Among 12 crystals that contain niobium, we look for a density of 7.510 g/cm³, allowing a tolerance of 0.200 g/cm³. The density is computed with r2SCAN in VASP, one candidate at a time.

Each candidate's mean atomic mass is available beforehand and is shown below.

```
candidate	mean atomic mass (u)
Hf2NbWO8 (Pm)	63
Nb2WO6 (P4_2/mnm)	52
Nb3WO8 (P2/m)	49
Nb7Co6 (R-3m)	77
NbN (zinc blende)	53
Zr3NbN4 (P-6m2)	53
NbNF (Pmn2_1)	42
LuScNb2O8 (P2)	44
Hf3Nb5C8 (Amm2)	69
TiNb3Al2Ru6 (P-3m1)	82
Hf3NbO8 (Cmmm)	63
Hf5NbN6 (P2/m)	89
```

Earlier results for crystals that contain niobium show a tendency for the density to be higher when the mean atomic mass is higher. This is used to guide the selection.

Starting with Hf5NbN6, we obtain a density of 12.943 g/cm³.

Since the result is too high, the next candidate should have a lower mean atomic mass. We choose Nb2WO6, with 52 u, and obtain 7.437 g/cm³.

This crystal matches the target of 7.510 g/cm³ within the tolerance and is the one that was looked for.